We search among 9 crystals of space group R-3m for one with an elastic constant C12 of 88.65 GPa within 4.00 GPa, computing one candidate at a time with MACE-MPA-0 in MACE. For each candidate, the mean nearest-neighbour distance is known from earlier calculations. The table lists these values.

| candidate | mean nearest-neighbour distance (Å) |
|---|---|
| FeCo2Ni4 | 2.483 |
| Si3Ge | 2.381 |
| Hf3Nb2C5 | 2.287 |
| CoCu | 2.501 |
| Zn12WMo | 2.717 |
| Zr3NbC2N2 | 2.287 |
| Al4NiRu | 2.485 |
| Zr2Hf2SnO10 | 2.208 |
| Rb5AuSb2 | 3.341 |

Among crystals of space group R-3m, a larger mean nearest-neighbour distance has mostly gone together with a lower elastic constant C12 in earlier results, and the search makes use of this.

The first candidate is CoCu, and its elastic constant C12 comes out as 149.33 GPa. The result lies above the target. We move to a larger mean nearest-neighbour distance and choose Zn12WMo (2.717 Å), which yields 89.69 GPa. This crystal is the one the search looks for, and the search ends after two runs.